The task: among 15 crystals of three elements, find one with a density of 8.90 g/cm³, within 0.30 g/cm³. Each candidate is calculated in turn with PBE in CP2K 2026.2. Known beforehand is the mean atomic mass of each candidate:

```
candidate	structure	mean atomic mass (u)
NaTaN2	R-3m	57.99
PtSn3P2	P1	102.19
TiIrO3	R3c	57.62
Hf2Ti3O10	R-3m	44.04
ZrNb3C4	R-3m	52.25
LaZnNi	P-62m	87.66
Si5Ge6Sn	C2	57.91
TaNiH	Amm2	80.22
Sc2GaN3	Immm	33.61
SiCO4	I-4	17.35
HfTaSi	Ima2	129.17
HfWSi4	P2/c	79.11
NaSbN2	R-3m	43.19
ZrNbN2	P-6m2	53.04
CaFe2As2	I4/mmm	60.32
```

Earlier results for crystals of three elements show a trend. Those with a higher mean atomic mass mostly have a higher density. This guides the choice.

For SiCO4, the first candidate, the calculation gives 2.71 g/cm³.

This falls short. A higher mean atomic mass should help, so TaNiH is tried. Its mean atomic mass is 80.22 u, its result 12.96 g/cm³.

Linear estimate: mean atomic mass near 55.32 u. Of the remaining crystals, ZrNbN2 is closest (53.04 u). The calculation gives 7.66 g/cm³.

Draw a straight line through the last two results. It reaches the target near a mean atomic mass of 59.40 u. The closest remaining candidate is CaFe2As2 (60.32 u), which gives 6.02 g/cm³.

The result for CaFe2As2 moved away from the target. The rule of thumb failed here. Mean atomic mass is not all that counts. The search goes on. Since the result is below the target, I picked HfWSi4, with a higher mean atomic mass of 79.11 u. Its result is 8.81 g/cm³.

Close enough. This is the crystal with a result near 8.90 g/cm³, and no more candidates are needed.